For Sc2SeO2 (I4/mmm), we look for the pressure that gives a band gap of 1.182 eV, accepting a deviation of 0.004 eV. The runs are done with GPAW at the WC level. The runs can only be carried out at the following settings: 0, 3, 6 and 9 GPa.

Run 1 is made at 0 GPa. Result: 1.151 eV.
Because the opening run was made at an extreme setting and already gave a value that is too low, the search can only move in one direction. We continue with 6 GPa, which yields 1.210 eV.
The last two runs, joined by a straight line, point to roughly 3.2 GPa. At 3 GPa, the nearest setting available, the result is 1.182 eV.
This lies within the tolerance around the target of 1.182 eV, so the search ends after three runs.

All of the runs discussed so far are gathered below, in the order in which they were made.

| pressure (GPa) | band gap (eV) |
|---|---|
| 0 | 1.151 |
| 6 | 1.210 |
| 3 | 1.182 |